Find the strain along [010] under uniaxial stress for which the mean nearest-neighbour distance of Y2TaNbO8 (C2) equals 1.985 Å, within 0.001 Å. The calculations use MACE-MPA-0 and run in MACE 0.3.16. The runs can be done at -3, -1.5, 0, +1.5 and +3 %. No other settings are possible.

We start at +1.5 %. The result is 1.978 Å. Too low. With one point we cannot tell which way to move. So we try 0 %. The result is 1.981 Å. A linear estimate from the last two runs gives about -2.0 %. The nearest available setting is -1.5 %. There we get 1.983 Å. By a linear estimate, the target is reached at about -3.0 %. We take -3 %, the nearest setting. The run gives 1.985 Å. This is within the tolerance, so the search ends.

The table below lists all runs described above, in the order in which they were made.

```
strain (%)  mean nearest-neighbour distance (Å)
1.5                                       1.978
0                                         1.981
-1.5                                      1.983
-3                                        1.985
```